The goal is a crystal with a mean nearest-neighbour distance of 2.544 Å, within 0.030 Å. The candidates are 11 crystals that contain titanium. We compute them one after another with PBEsol in VASP.

The following table gives the known mean atomic mass for all candidates.

```
candidate            mean atomic mass (u)
BaTi2PbO6 (Pmm2)                    53.63
Ti4Co3IrSb4 (P-43m)                 87.29
ZrHf2TiO8 (P1)                      52.01
ZrTiTaN3 (P3m1)                     60.34
Ti6C5N (P-3m1)                      30.11
Ti3Si3N8 (R3)                       24.28
MgTiAl2O6 (P4/mmm)                  22.21
TiGeTe4O12 (P-1)                    45.72
TiCu (Cmcm)                         55.71
Hf4Ti2CN5 (P-3m1)                   74.31
HfTiNb2N4 (P2/m)                    58.52
```

Earlier results for crystals that contain titanium show that a higher mean atomic mass mostly goes with a larger mean nearest-neighbour distance. This trend guides the choice of candidates. HfTiNb2N4 is calculated first. The result is 2.161 Å. The value lies below the target, so we move to a higher mean atomic mass. Hf4Ti2CN5 has 74.31 u and gives 2.196 Å. This falls short of the target. The next candidate has a higher mean atomic mass. We choose Ti4Co3IrSb4, with 87.29 u, which yields 2.539 Å. It matches 2.544 Å within the tolerance. The search ends after three runs.